Problem: find the biaxial strain in the (001) plane for which the volume per atom of Al2CdTe2Se2 (C2) is 28.5 Å³, within 0.1 Å³. Method: calculations with PBEsol, carried out in GPAW. Only the settings -3, -1.5, 0, +1.5 and +3 % are available for the runs, so the answer has to be one of these.

A first run is made at +3 %, and it gives 29.6 Å³.

The value so far is too high. Since stretching a crystal usually gives it more volume, the next setting to try is 0 %, which gives 28.5 Å³. The search is therefore complete after two runs, with the result within the tolerance.